We are looking for a crystal among 10 films with (111) faces whose surface energy is 0.73 J/m², to within 0.10 J/m². Each candidate is calculated with PBEsol in VASP 6.6.1, one after the other.

Previous calculations supply the mean nearest-neighbour distance of each candidate. They are summarised in the following table.

```
candidate      crystal structure    film  mean nearest-neighbour distance (Å)
Co3Mo(111)            Cu3Au type   6.1 Å                                2.461
Fe3Ni(111)            Cu3Au type   6.1 Å                                2.454
Ti2Ni(111)          antifluorite  10.0 Å                                2.479
Rb2Se(111)          antifluorite   4.6 Å                                3.448
FePd3(111)            Cu3Au type   4.4 Å                                2.552
In2Au(111)          antifluorite   3.8 Å                                2.782
W(111)                       bcc   5.5 Å                                2.540
NiAu3(111)            Cu3Au type   9.1 Å                                2.721
Cs2TiCl6(111)              Fm-3m   5.9 Å                                2.599
Ag(111)                      fcc   7.0 Å                                2.852
```

For films with (111) faces, previous results suggest that the mean nearest-neighbour distance and the surface energy tend to move in opposite directions: a larger mean nearest-neighbour distance mostly means a lower surface energy. The search makes use of this.

Our first calculation was for Ti2Ni(111). Its surface energy is 1.58 J/m². That is too high, so the next candidate should have a larger mean nearest-neighbour distance. We chose NiAu3(111), whose mean nearest-neighbour distance is 2.721 Å, and it gives 1.17 J/m². Too high. We therefore moved to a larger mean nearest-neighbour distance and took Ag(111), with 2.852 Å. It yields 0.96 J/m². The target lies lower, so we went to a crystal with a larger mean nearest-neighbour distance: Rb2Se(111), at 3.448 Å, which gives 0.15 J/m². After four runs, we stop here without a suitable crystal. To meet the target of 0.73 J/m², the mean nearest-neighbour distance should lie between 2.852 Å and 3.448 Å, as both our results and the search rule indicate. No remaining candidate has mean nearest-neighbour distance in that interval. The closest we came was Ag(111), with 0.96 J/m².